**AlGa5As6 (P3m1) and biaxial strain in the (0001) plane: a step-by-step search for a wanted mean nearest-neighbour distance**

This search asks which biaxial strain in the (0001) plane gives AlGa5As6 (P3m1) a mean nearest-neighbour distance of 2.4562 Å, with a tolerance of 0.0006 Å. The answer comes from a series of calculations with PET-OMAD-S in UPET. Only -2.4, -1.2, 0, +1.2 and +2.4 % are available as settings for the runs, and any answer must be chosen from among them.

The first run is made at 0 % and gives a value of 2.4526 Å. Because the current value is too low, we need to push it the other way. Here a basic physical fact helps: stretching a crystal usually moves its atoms apart. Following it, we choose +2.4 % and obtain 2.4576 Å. A linear estimate from the last two runs points to roughly +1.7 %. The nearest setting we can use is +1.2 %, which gives 2.4561 Å. The result lies within the tolerance, which means the search is finished. Reaching 2.4562 Å took three runs.